For H3C4S3N (P2_1/c), we search for the pressure that brings the effective electron mass to 0.63 mₑ. A result within 0.02 mₑ counts as a match. The method is LDA, and the program is GPAW with local orbitals. The crystal structures were relaxed with HSE06+D3 before these calculations. Only the following settings are possible for the runs: 0, 0.5, 1 and 2 GPa.

The first run is at 0 GPa. It gives 0.96 mₑ. The search started at one end of the range, and the result was too high. That leaves only the settings on one side. I chose 0.5 GPa for the next run. The result was 0.76 mₑ. A linear estimate from the last two runs gives about 0.83 GPa. The closest setting we have is 1 GPa. The run there gives 0.63 mₑ. This is within the tolerance of the target, so the search ends.